**Finding the pressure at which MgZn5Sb4 (P-42m) reaches a target density**

Target: a density of 5.42 g/cm³ ± 0.02 g/cm³ for MgZn5Sb4 (P-42m). Runs with SevenNet-0 in SevenNet 0.13.0 vary the pressure until the target is met. Runs are possible only at 0, 1.5, 3 and 4.5 GPa.

We start at 3 GPa and get 5.58 g/cm³. With the value too high, the search turns to 1.5 GPa, because pressure raises the density. The run gives 5.43 g/cm³. That is within the tolerance. The search ends after two runs.